To find which of 9 crystals of space group Pmmm reached a transverse speed of sound of 2.106 km/s, within 0.070 km/s, candidates were calculated singly with SevenNet-l3i5 in SevenNet. Below are the candidates together with their mean nearest-neighbour distance, as found in earlier calculations.

```
candidate      mean nearest-neighbour distance (Å)
BaSrHfTiO6                                    2.18
TiNbV2O8                                      1.98
HfRu2W                                        2.76
AlCuAgPt                                      2.64
Ti2CoCu2Pt2Ru                                 2.61
MnFeNiPt                                      2.60
GaCuAgPt                                      2.66
InCuAgPt                                      2.81
Ni7PdPtRu3                                    2.54
```

Among crystals of space group Pmmm, a larger mean nearest-neighbour distance had mostly gone together with a lower transverse speed of sound in earlier results. The search made use of this.

First came InCuAgPt, and its transverse speed of sound turned out to be 1.500 km/s.

With the result too low, the next pick was Ti2CoCu2Pt2Ru, whose mean nearest-neighbour distance was smaller at 2.61 Å. It gave 2.137 km/s.

With that result, the search had found its crystal after two runs.